Out of 12 crystals that contain cadmium, I want one whose lattice thermal conductivity at 300 K comes to 12.52 W/(m K) within 0.30 W/(m K). The calculations use PET-MAD-S 1.6 in UPET, and I do them for one candidate at a time. From earlier calculations I already have the transverse speed of sound of every candidate. They are listed here.

| candidate | transverse speed of sound (km/s) |
|---|---|
| Cd2SeS (P-4m2) | 1.70 |
| CdSe (wurtzite) | 1.71 |
| MgCdSe2 (P-4m2) | 1.96 |
| Cd6SeS5 (P3m1) | 1.74 |
| In2CdO4 (spinel) | 2.50 |
| MgCdSeS (Pmm2) | 2.11 |
| CdSnAsP (I2_12_12_1) | 2.18 |
| Zn5Cd2S7 (R3m) | 2.45 |
| CdZnS2 (P-4m2) | 2.25 |
| Zn5Cd2Se7 (R3m) | 2.10 |
| Zn3Cd2SeS4 (I-4m2) | 2.22 |
| CdHgSeS (Pmm2) | 1.47 |

My choice follows a trend from earlier results for crystals that contain cadmium: a higher transverse speed of sound mostly means a higher lattice thermal conductivity at 300 K.

Starting with Zn5Cd2Se7, I obtain a lattice thermal conductivity at 300 K of 6.03 W/(m K).

Below the target, so next comes In2CdO4, whose transverse speed of sound is higher at 2.50 km/s. It gives 12.66 W/(m K).

That matches the target of 12.52 W/(m K), and the search ends after two runs.